Using VASP 6.6.1 with r2SCAN, we calculate the electron affinity of 12 films with (11-20) faces one at a time until one comes within 0.1 eV of 1.4 eV. Earlier calculations give the band gap of each candidate, as listed below.

| candidate | crystal structure | film | band gap (eV) |
|---|---|---|---|
| ZnCdSe2(11-20) | R3m | 6.2 Å | 2.1 |
| MgCdSeS(11-20) | P3m1 | 4.2 Å | 3.2 |
| Mg2TeSe(11-20) | – | 8 Å, Te at the surface | 3.3 |
| CsCd4P3(11-20) | R-3m | 6.5 Å | 0.5 |
| GaInAsN(11-20) | R3m | 7.2 Å | 0.3 |
| AlInP2(11-20) | R3m | 8.0 Å | 1.7 |
| GaInAs2(11-20) | R3m | 8.3 Å | 1.4 |
| In5Sb2AsP2(11-20) | R3m | 6.5 Å | 0.7 |
| InAs(11-20) | wurtzite | 8.6 Å | 1.4 |
| Al2SbAs(11-20) | P3m1 | 6.3 Å | 0.9 |
| GaInO3(11-20) | R3c | 5.3 Å | 1.8 |
| Li2HCl(11-20) | R-3m | 11.6 Å | 4.3 |

Earlier results for films with (11-20) faces show that those with a larger band gap mostly have a smaller electron affinity, which helps guide the choice here.

1. The first candidate is InAs(11-20), with an electron affinity of 3.9 eV.
2. Too high, so a larger band gap is called for. The next choice is Li2HCl(11-20), at 4.3 eV, and it yields 1.4 eV.

This crystal fits the target of 1.4 eV, which ends the search.